To find a mean nearest-neighbour distance of 2.164 Å within 0.030 Å among 10 crystals of space group P2/m, the candidates are calculated one by one with PBEsol in Quantum ESPRESSO. For all candidates, the mean atomic mass is already available, as listed below.

```
candidate  mean atomic mass (u)
Cd3SeS2                    80.1
Sc5InN6                    35.3
ZrHfTi2N4                  52.7
WMoTeO9                    45.9
FeCoSb4                   100.3
TaVO5                      44.6
FeNi2Pt                    92.1
Li2ZrNiS4                  36.5
Al5Ni2Ru3                  55.6
TaNb7N8                    59.0
```

Within crystals of space group P2/m, earlier results link a higher mean atomic mass to a larger mean nearest-neighbour distance in most cases. The candidates are chosen accordingly.

First, TaVO5 is calculated, giving a mean nearest-neighbour distance of 1.816 Å. The result lies below the target. The search therefore moves to TaNb7N8, whose mean atomic mass is higher at 59.0 u, and obtains 2.159 Å. With this result the search for a crystal matching 2.164 Å is complete.